Which of 12 crystals that contain arsenic comes to a band gap of 1.14 eV, within 0.05 eV, is found by calculating the candidates one after another with HSE06@PBE in GPAW. The atomic positions and cell shapes come from an earlier relaxation with r2SCAN, a different method from the one used for the values themselves.

The mean atomic mass needs no new calculation, since it is known for every candidate. Here it is.

```
candidate	structure	mean atomic mass (u)
AlIn2As3	Imm2	80.2
Al2GaIn3As6	Pm	76.5
Ga7BAs8	Pm	68.6
Al2GaSb2As	Imm2	73.7
K2As4S7	C2/c	46.3
Al4SbAs3	Cm	56.8
Ca4As2O	I4/mmm	46.6
KSiAsO	R3m	39.5
AlGa4As4P	Imm2	63.7
In3AsP2	P3m1	80.2
Al2BAsP2	I-4m2	33.6
AlGa3As3P	Cm	61.5
```

In earlier results for crystals that contain arsenic, the mean atomic mass and the band gap have mostly moved in opposite directions, so that a higher mean atomic mass meant a smaller band gap. The search follows this trend. The calculation for Al2GaIn3As6, the first candidate, gives 0.99 eV. Too low, so we move to a lower mean atomic mass. The choice is Al2GaSb2As, whose mean atomic mass is 73.7 u, and its result is 1.15 eV. That result lies within the tolerance, which makes this crystal the one being sought. The search ends after two runs.